Target: a minimum direct gap of 0.407 eV, within 0.100 eV, among 13 crystals that contain barium. Each candidate is calculated separately with PBEsol in the unnamed plane-wave code.

Earlier calculations give the formation energy of every candidate, listed below.

| candidate | formation energy (eV/atom) |
|---|---|
| Ba3HfTi2O9 (Cmm2) | -3.2898 |
| BaF2 (Pnma) | -3.8765 |
| BaSn2PbO6 (P4/mmm) | -1.8614 |
| Ba2SrCaLi4Bi4 (C2/m) | -0.8694 |
| BaPdO3 (P6_3/mmc) | -1.5406 |
| Ba2ZrTiO6 (P4mm) | -3.2860 |
| BaTiO3 (Amm2) | -3.2262 |
| Ba2LaTaO6 (R-3) | -3.1694 |
| BaW2Se6 (C2/m) | -0.6142 |
| BaZr2PbO6 (P4/mmm) | -2.9310 |
| Ba2ZrTiO6 (Fm-3m) | -3.3048 |
| BaP (P-6m2) | -0.9853 |
| BaSc2ZrO6 (P4/mmm) | -2.9841 |

The choice leans on earlier results for crystals that contain barium, where a higher formation energy has mostly meant a smaller minimum direct gap.

The first run is for BaF2: 7.057 eV.

The result is above the target, so the next candidate should have a higher formation energy. BaW2Se6 has -0.6142 eV/atom and comes out at 0.442 eV.

So this crystal is the one, and no further candidates need checking.